We search for the share of Se replaced by S that brings the mean nearest-neighbour distance of WSe2 (single layer) to 2.5212 Å ± 0.0050 Å, using GFN1-xTB in tblite 0.8.0. No settings other than 0, 16.7, 50, 83.3 and 100 % can be run.

The search begins at 50 %, with a result of 2.4508 Å. The value is too low, but a single point gives no direction. At 83.3 % the result is 2.4280 Å.

Since the value moved away from the target, the search turns to the other side, at 0 %, which gives 2.5234 Å. The tolerance is met, and the search concludes. Exactly 2.5212 Å would lie at about 1.5 %, interpolated between the runs.